## Selection from films that contain phosphorus for a given electron affinity

Looking among 9 films that contain phosphorus for an electron affinity of 3.71 eV within 0.05 eV. Electron affinity is calculated for one candidate at a time, with HSE06@PBE in GPAW. All structures had been relaxed with r2SCAN before these calculations.

Each candidate already has a calculated band gap, listed below.

```
candidate	crystal structure	film	band gap (eV)
Al2AsP(11-20)	R3m	3.9 Å	2.94
Ga2InAsP2(010)	Cm	6.0 Å	1.13
AlGaInP3(010)	Cm	3.9 Å	2.78
Al3AsPN(010)	Imm2	7.4 Å	1.52
Ga2AsP(11-20)	R3m	7.8 Å	1.78
AlIn2As2P(010)	Imm2	6.2 Å	1.18
AlInP2(100)	P-4m2	18.0 Å	1.76
AlGa3As3P(010)	Cm	6.0 Å	0.94
AlGa2InP4(010)	Cm	9.8 Å	2.29
```

The choice is guided by earlier results for films that contain phosphorus: where the band gap is larger, the electron affinity is mostly smaller. Start with AlIn2As2P(010). Its electron affinity is 4.24 eV. The result is too high, so Ga2AsP(11-20) follows, its band gap larger at 1.78 eV. Result 3.74 eV. This crystal lies within tolerance of the target, and the search is complete.